**Mean nearest-neighbour distance of SiGeSn2O8 (P2/m) as a function of biaxial strain in the (001) plane**

Question: at which biaxial strain in the (001) plane does the mean nearest-neighbour distance of SiGeSn2O8 (P2/m) reach 1.900 Å, within 0.001 Å? The answer is obtained from revPBE+D3(BJ) calculations in CP2K 2026.2. Calculations are available only at 0, +1.5, +3 and +4.5 %.

The first run, at 0 %, gives 1.893 Å.

The result is too low. The next setting, +1.5 %, was taken on the side indicated by the fact that stretching a crystal usually moves its atoms apart. It gave 1.900 Å.

This satisfies the tolerance for the target value 1.900 Å, and the search ends after two runs.